Among 10 crystals that contain beryllium, we look for one whose transverse speed of sound is 2.6 km/s, to within 0.1 km/s. Each candidate is calculated separately with MACE-MPA-0, using MACE.

Below, the candidates are listed with their mean atomic mass, which we know beforehand.

```
candidate,structure,mean atomic mass (u)
BeCdSeS,P3m1,58.1
TaVBe2Ga2,P-6m2,64.9
BeFeCo2,Heusler,45.7
ZnBePb2As4,I-42m,98.6
BeNi,CsCl type,33.9
ZnBeCdS3,P3m1,47.2
BeHgS2,R3m,68.4
Be2AlGa3O8,Pm,27.3
TaVBe2C2,P-6m2,45.7
BeTeO4,I-4,33.4
```

To choose among the candidates, we use a trend seen in earlier results for crystals that contain beryllium: those with a higher mean atomic mass mostly show a lower transverse speed of sound.

We begin with TaVBe2C2, which gives 4.9 km/s. This is too high, so we turn to a crystal with a higher mean atomic mass: ZnBePb2As4, whose mean atomic mass is 98.6 u. It gives 1.7 km/s. We are below the target, and a crystal with a lower mean atomic mass comes next: BeHgS2, at 68.4 u. Its result is 2.1 km/s. This is too low, so we turn to a crystal with a lower mean atomic mass: BeCdSeS, whose mean atomic mass is 58.1 u. It gives 2.3 km/s. The result is below the target. We therefore choose a candidate with a lower mean atomic mass, namely ZnBeCdS3 at 47.2 u, and obtain 2.6 km/s. This is close enough to the target, so we have found the crystal in question.